The share of S replaced by Se at which the lattice parameter a of Li2S (antifluorite) equals 5.9439 Å, to within 0.0100 Å, is found by calculations in UPET 0.3.1 with PET-OMAD-S. Runs can be carried out at 0, 25, 50, 75 and 100 % and at no other setting.

At 75 %, the first run yields 5.8719 Å. This is too low. One run does not show which way to go, so a second run is made at 25 %. It gives 5.7265 Å.

A line through the last two points meets the target at about 100 %. The run at 100 %, the nearest setting, yields 5.9473 Å. This meets the target 5.9439 Å within the tolerance. The search ends, having taken three runs.